Among 13 chlorine-doped crystals, we search for one whose substitution energy equals 1.067 eV to within 0.200 eV. Each candidate is calculated in turn with PBE in the unnamed code. Earlier calculations give the change in volume per atom of each candidate, as listed in the following table.

```
candidate  crystal structure                                                               defect  change in volume (%)
SrSnO3                  Imma                                           Cl-doped, cell of 40 atoms                  4.69
CdHgTeSe                 R3m                                           Cl-doped, cell of 28 atoms                  2.30
Ti3WO8                  Cmmm                                           Cl-doped, cell of 24 atoms                  5.00
La4Se3S                Pm-3m                                           Cl-doped, cell of 32 atoms                  0.36
Hf2CN                   C2/m                                           Cl-doped, cell of 32 atoms                  2.62
Mg4ZnO5                 R-3m                                           Cl-doped, cell of 40 atoms                  4.97
Ti3O                   P-31c                                           Cl-doped, cell of 48 atoms                  1.93
Zn3CdSeS3                 Cm  Cl-doped, +1.6% biaxial strain in the (001) plane, cell of 32 atoms                  1.44
Pb3TeS2                P-3m1                                           Cl-doped, cell of 24 atoms                 -0.75
LaMo6S8                  R-3                                           Cl-doped, cell of 30 atoms                  1.19
Be3CuO4                 Amm2                                           Cl-doped, cell of 32 atoms                  5.22
Mg4Zn3O7                C2/m                                           Cl-doped, cell of 42 atoms                  5.17
SrAg4PbO4                 C2                                           Cl-doped, cell of 30 atoms                  5.76
```

The choice of candidates is guided by earlier results for chlorine-doped crystals, in which a larger change in volume per atom usually came with a higher substitution energy.

For Cl-doped Mg4ZnO5, the first candidate, the calculated substitution energy is 5.327 eV. Since the value is too high, we move to a crystal with a smaller change in volume per atom, namely Cl-doped La4Se3S at 0.36 %. Its result is 0.898 eV. This crystal is therefore the one being looked for, and the search stops.